Locating a crystal of a given electron affinity among films that contain zirconium

We ask which of 15 films that contain zirconium has an electron affinity of 1.6 eV, within 0.1 eV, and calculate the electron affinity one candidate at a time with HSE06@PBE in GPAW. The crystal structures stem from an earlier PBEsol relaxation. Previous calculations supply the band gap for each candidate, listed here.

| candidate | crystal structure | film | band gap (eV) |
|---|---|---|---|
| Ba2ZrO4(001) | I4/mmm | 13.4 Å | 4.168 |
| Zr3Hf2O10(110) | – | 7 Å, Hf at the surface | 5.248 |
| ZrHfSeO3(010) | – | 10 Å, Se at the surface | 3.092 |
| ZrGeO4(010) | Cmmm | 10.0 Å | 2.549 |
| BaZrS3(100) | Pnma | 3.5 Å | 1.904 |
| Zr3Hf3S4O8(001) | – | 8 Å, S at the surface | 3.361 |
| Zr3Si3Br2N6F4(010) | – | 7 Å, Br at the surface | 4.291 |
| ZrSi3O8(100) | Cmmm | 9.1 Å | 3.915 |
| ZrSiO4(001) | I4_1/a | 5.2 Å | 6.291 |
| ZrHfO4(100) | Pmmn | 7.2 Å | 5.447 |
| ZrHfS4(010) | P2_1/c | 6.3 Å | 3.278 |
| ZrSe2(100) | Pca2_1 | 13.3 Å | 1.651 |
| Zr5Si5Se4O16(001) | – | 13 Å, Se at the surface | 1.374 |
| ZrGeTe4(110) | Cmc2_1 | 7.7 Å | 1.176 |
| MgZr2O5(001) | Cmcm | 15.6 Å | 5.332 |

Earlier work on films that contain zirconium shows the electron affinity mostly falling as the band gap rises, so candidates with a larger band gap are expected to have a smaller electron affinity.

Zr3Hf2O10(110) comes first and gives 2.0 eV.

Too high. The next candidate, ZrHfO4(100), has a larger band gap (5.447 eV) and yields 1.6 eV.

This crystal is the one the search looks for, so it ends here.